Question: at which biaxial strain in the (001) plane does the mean nearest-neighbour distance of Si6SnC (P-42m) come to 2.1686 Å, within 0.0008 Å? I answer it with PBE calculations in VASP. Only -1.5, -1, -0.5 and 0 % can be computed, so I stay with those.

I start at 0 %. It gives 2.1751 Å. Current result: too high. Because stretching a crystal usually moves its atoms apart, the next setting is -0.5 %. It gives 2.1710 Å.

A straight line through the last two runs reaches the target at about -0.79 %. The nearest setting available is -1 %, which gives 2.1670 Å. Neither -1 % nor -0.5 % is within the tolerance, although the target falls between their results. Closest: -1 %, giving 2.1670 Å. Linear interpolation puts 2.1686 Å at about -0.80 %.

For reference, I list the runs above in chronological order.

```
strain (%)  mean nearest-neighbour distance (Å)
0                                        2.1751
-0.5                                     2.1710
-1                                       2.1670
```